At which biaxial strain in the (0001) plane does the minimum direct gap of Al3Ga2BN6 (P31m) reach 4.95 eV, within 0.02 eV? Calculations with HSE06@PBE in GPAW 26.7.0 answer this. The geometry of each crystal comes from an earlier relaxation with PBEsol, which is a different method from the one used here. We are restricted to the settings -2, -1, 0, +1 and +2 %, since these are the only ones for which calculations can be run.

Starting at 0 %, we find 4.77 eV.

The value is too low. Since one run alone does not show which way to go, we make a second at +1 %, which gives 4.58 eV.

By a linear estimate from the two latest runs the target lies at about −0.9 %, so the next run is made at −1 %, the nearest setting available. It gives 4.90 eV.

We moved the right way, though not far enough, and so continue to −2 %, which yields 5.02 eV.

Between the results for −2 % and −1 %, which are neighbours among the available settings, lies the target of 4.95 eV. Neither result falls within the tolerance, so no setting satisfies the search. The nearer is −1 %, giving 4.90 eV, and a straight line between the two results would reach the target at about −1.4 %.